**Screening crystals of space group R-3c for a target elastic constant C11**

The task is to find, among 11 crystals of space group R-3c, a crystal whose elastic constant C11 is 74.3 GPa within 10.0 GPa. Each candidate is calculated in turn with SevenNet-l3i5, using SevenNet. Earlier calculations have provided the mean nearest-neighbour distance for every candidate. These are collected in the following table.

| candidate | mean nearest-neighbour distance (Å) |
|---|---|
| LiBiO3 | 1.9738 |
| Ga2O3 | 1.9512 |
| Al2O3 | 1.8735 |
| CuAg2Sn3 | 2.7553 |
| Sr3LiTaO6 | 2.1715 |
| CuBiO3 | 1.9444 |
| Co2O3 | 1.9321 |
| CuPd2Sn3 | 2.6726 |
| Zr3O2 | 2.2764 |
| In2O3 | 2.1577 |
| LiNbO3 | 2.0051 |

We are guided by earlier results for crystals of space group R-3c: within this group, a larger mean nearest-neighbour distance mostly goes with a lower elastic constant C11.

1. The search opens with In2O3, which gives 255.6 GPa.
2. To bring the value down, we move to CuPd2Sn3, whose mean nearest-neighbour distance of 2.6726 Å is larger. Its result is 104.6 GPa.
3. The result is above the target. The next candidate should have a larger mean nearest-neighbour distance, and CuAg2Sn3, at 2.7553 Å, gives 71.9 GPa.

This crystal is therefore the one we wanted, found after three runs.